The aim was to find, among 11 crystals that contain tungsten, a crystal whose formation energy is -1.610 eV/atom to within 0.070 eV/atom. Each candidate was calculated separately using PBE in VASP 6.6.1.

Each candidate's mean atomic mass, which was available beforehand, is given below.

| candidate | structure | mean atomic mass (u) |
|---|---|---|
| Ta2W2CN3 | Fmm2 | 97.95 |
| TiNiWMo | F-43m | 96.59 |
| NiAgW2 | Pmmm | 133.56 |
| Ta3WO8 | Cmmm | 71.22 |
| TiNiCuW | F-43m | 88.49 |
| NbWMo2 | Cmmm | 117.16 |
| NiWPb2O6 | I4/m | 75.29 |
| Ta2WCN2 | Amm2 | 97.63 |
| CrCo2WO8 | P2 | 40.14 |
| WSiGe | P4/mmm | 94.85 |
| NbW2Si5Ge | Cm | 74.85 |

For crystals that contain tungsten, previous results indicate that the mean atomic mass and the formation energy tend to rise together: where the mean atomic mass is higher, the formation energy is mostly higher as well. This informs the order of candidates.

The first candidate is TiNiCuW, with a calculated formation energy of 0.152 eV/atom. Since the result is above the target, I chose a crystal with a lower mean atomic mass, namely CrCo2WO8 (40.14 u), which gave -1.566 eV/atom. This crystal is accordingly the one that was being looked for, and no further candidates need to be examined.